Which of 12 crystals of space group I-4m2 that contain selenium had a minimum direct gap of 0.354 eV, to within 0.030 eV, was determined by calculating one candidate at a time with LDA in VASP.

For all candidates, the mean atomic mass had been known in advance:

```
candidate    mean atomic mass (u)
Cd4PbSeS4                    86.4
MgCd4SeS4                    68.1
Cd4HgSeS4                    85.7
Zn4CdSe5                     76.9
Zn3Te2Se                     88.4
Mg2Zn3SeS4                   45.2
RbMg2AsSe                    57.6
Zn3Cd2SeS4                   62.8
Cd4SnSeS4                    77.6
Mg2CdHg2Se5                  95.7
Cd3SeS2                      80.1
Cd3Te2Se                    111.9
```

Since earlier results for crystals of space group I-4m2 that contain selenium had mostly paired a higher mean atomic mass with a smaller minimum direct gap, this relation was used to pick the next candidate.

First, Zn4CdSe5 was calculated, giving 0.994 eV. Since the value was above the target, the search moved to a higher mean atomic mass with Mg2CdHg2Se5, at 95.7 u, which gave 0.373 eV. With this result, the crystal that had been sought was found after two runs.